**Tuning the volume per atom of Ba2HfTaO6 (P4/mmm) by strain along [001] under uniaxial stress**

We determine the strain along [001] under uniaxial stress at which the volume per atom of Ba2HfTaO6 (P4/mmm) reaches 13.81 Å³, within 0.02 Å³, using PET-MAD-S 1.6 calculations in UPET. Calculations are available only at -3.6, -2.4, -1.2 and 0 %.

At -2.4 %, the first calculation yields 13.91 Å³.

It is known that stretching a crystal usually gives it more volume. As the result was too high, the search moved to -3.6 % and obtained 13.81 Å³. This result lies within the tolerance, which ends the search after two runs.